# Screening crystals that contain cadmium by minimum direct gap

I looked for one of 10 crystals that contain cadmium with a minimum direct gap of 2.1 eV within 0.1 eV, calculating the candidates one by one with PBEsol in VASP 6.6.1.

Earlier calculations already give us the volume per atom for every candidate, listed here:

```
candidate	structure	volume per atom (Å³)
Zn3CdSe4	P-4m2	23.8
Mg5Cd2O7	R-3m	10.4
CdHF	half-Heusler	12.4
Cd2TeSe	R3m	31.2
Zn3CdF8	C2/m	12.5
MgCd5S6	P31m	24.4
MgBeCd2Te4	P3m1	30.9
Cd4TeSeS2	P-4m2	27.8
Zn3CdTe4	Pmm2	29.4
MgCd5Se3S3	Pm	26.1
```

I chose candidates with one trend in mind: in earlier results for crystals that contain cadmium, those with a larger volume per atom tend to have a smaller minimum direct gap.

1. First up was Cd4TeSeS2, at 0.4 eV.
2. That is too low, so the next candidate had a smaller volume per atom: CdHF, at 12.4 Å³. It gave 2.1 eV.

With 2.1 eV, CdHF is within range of 2.1 eV, which ended the search after two runs.